At which share of Si replaced by Sn does the lattice parameter c of PtSi (Pnma) reach 6.003 Å, within 0.007 Å? PET-OMAD-S calculations in UPET answer this. Only 0, 6.25, 12.5 and 25 % are available as settings for the runs.

We start at 6.25 % and obtain 5.946 Å.

The value is too low. A single run cannot show the direction, so a second run at 25 % follows and gives 6.056 Å.

Through the last two results, a straight line hits the target near 16.0 %. At 12.5 %, the nearest setting we can use, we get 5.999 Å.

This matches the target 6.003 Å within the tolerance, so no further run is needed. The search uses three runs.

The table lists every run described above, in the order in which we make them.

```
share replaced (%)	c (Å)
6.25	5.946
25	6.056
12.5	5.999
```